Which of these 9 crystals of space group Cm has a minimum direct gap of 3.62 eV, within 0.03 eV? We find out by calculating one candidate after another with r2SCAN+D3(BJ) in VASP.

For every candidate, the mean nearest-neighbour distance is available from earlier calculations. They are listed below.

```
candidate,mean nearest-neighbour distance (Å)
AlIn7Te8,2.7721
GaAlN2,1.8963
AlIn7Se8,2.5984
PtSn3Se2S6,2.5177
GaIn5Te3Se3,2.6372
Ga4TeSeS2,2.4236
W4TeSe6S,2.5148
BiSb5Te9,3.0307
AlIn7S8,2.4704
```

Among crystals of space group Cm, a larger mean nearest-neighbour distance has mostly gone with a smaller minimum direct gap in earlier results, so the search uses that. The first run, for Ga4TeSeS2, gives 1.41 eV. Too low, so we go to a smaller mean nearest-neighbour distance: GaAlN2 (1.8963 Å), which gives 3.60 eV. GaAlN2: 3.60 eV, on target. In total, two runs.